CaTl (CsCl type): finding the share of Ca replaced by Hf for a given lattice parameter a

Task: determine the share of Ca replaced by Hf for which the lattice parameter a of CaTl (CsCl type) equals 3.815 Å to within 0.002 Å, using r2SCAN+D3(BJ) calculations in the unnamed code. The runs are restricted to 0, 3.12, 6.25 and 12.5 %, and no other settings are available.

A first calculation at 6.25 % yields 3.803 Å.

Since the result falls short of the target and one run gives no direction, we next try 3.12 % and obtain 3.814 Å. This falls within the tolerance, which ends the search.